### Finding the strain along [100] under uniaxial stress that sets the transverse strain of Ga3InSbP3 (Pmm2)

We seek the strain along [100] under uniaxial stress that brings the transverse strain of Ga3InSbP3 (Pmm2) to -0.280 %. The tolerance is 0.050 %. Calculations use PBE in VASP 6.6.1. Calculations are available only at -2.4, -1.2, +1.2 and +2.4 %.

Run one uses -1.2 % and gives 0.264 %. Because a crystal that is stretched in one direction usually shrinks across it, a result that is too high points to +2.4 %. That setting gives -0.514 %. Drawing a straight line through the last two results points to about +1.3 %. At the nearest setting, +1.2 %, the result is -0.255 %. The run at +1.2 % gives -0.255 % and meets the target.